### Finding the thickness of a film with (010) faces that gives PtGe2 (Pnnm) a chosen mean nearest-neighbour distance

The task is to find the thickness of a film with (010) faces that brings the mean nearest-neighbour distance of PtGe2 (Pnnm) to 2.503 Å, within 0.001 Å. Each run is a PBEsol calculation in CP2K 2026.2. Runs are available only at 6.2, 9.3, 12.4 and 15.5 Å.

We begin at 6.2 Å. The result is 2.490 Å. The search starts at the edge of the range of settings. That first value is already too low. So every remaining candidate lies on one side. Next comes 12.4 Å. The result is 2.501 Å. The last step went the right way but not far enough. So the next run is at 15.5 Å, further on. It gives 2.503 Å. This meets the target within the tolerance. The search took three runs.